The aim is to find the pressure at which HfW3Mo2N6 (P-3m1) has a volume per atom of 10.480 Å³, within 0.020 Å³. The runs were made with SevenNet-0 in SevenNet. For this question the available settings are 0, 4, 8 and 16 GPa. No other values can be computed.

A first run is made at 4 GPa. It gives 10.366 Å³.

Here the value is too low, and pressure lowers the volume per atom. This points to 0 GPa as the next setting, which yields 10.479 Å³. This is close enough to the target to fall within the tolerance, and the search finishes with two runs.